**Screening crystals that contain tin for a target effective electron mass**

Which of these 11 crystals that contain tin has an effective electron mass of 0.22 mₑ, within 0.01 mₑ? The effective electron mass is calculated with r2SCAN in VASP, one candidate at a time.

The minimum direct gap of every candidate is already known from earlier calculations:

```
candidate,minimum direct gap (eV)
Si2Ge2Sn (Cm),0.8
ZnSnN2 (P2_1/c),0.5
ZnSnPbSe3 (P3m1),1.4
Cd2GeSn2O8 (C2/m),1.3
CsSnIBr2 (P4/mmm),0.5
MgSnTeSe (P3m1),0.6
Na2HgSnSe3S (Cm),1.1
TiCd2SnO6 (R3),2.9
SrAlSnH (P3m1),1.5
CaSn2PbO6 (I-42m),2.8
Cs2SnAs2 (Ibam),1.5
```

Earlier results for crystals that contain tin show that those with a larger minimum direct gap mostly have a larger effective electron mass. This helps decide which candidate to try next. First up is MgSnTeSe. Its effective electron mass comes out at 0.16 mₑ. Too low. We move to a larger minimum direct gap and try Na2HgSnSe3S (1.1 eV), which gives 0.17 mₑ. Since that is too low, we pick ZnSnPbSe3, whose minimum direct gap is larger at 1.4 eV. Its result is 0.57 mₑ. The last two results, joined by a straight line, point to a minimum direct gap near 1.1 eV. Of the remaining crystals, Cd2GeSn2O8 fits best (1.3 eV). Its result is 0.22 mₑ. So this is the crystal we were looking for.